Setting the share of Ag replaced by Pd to reach a chosen longitudinal speed of sound in Ag5Hg4 (I4/mmm)

We want to find the share of Ag replaced by Pd at which the longitudinal speed of sound of Ag5Hg4 (I4/mmm) reaches 2.89 km/s, within 0.03 km/s. We answer this with calculations using MACE-MPA-0 in MACE. The runs are limited to 20, 60, 80 and 100 %.

We begin with a run at 100 %. It gives 3.12 km/s. The search started at one end of the range, and the result was too high. That leaves only the settings on one side. I chose 60 % for the next run. The result was 2.88 km/s. This is within the tolerance of the target, so the search ends. To reach exactly 2.89 km/s, interpolation between the runs suggests a setting of about 61.7 %.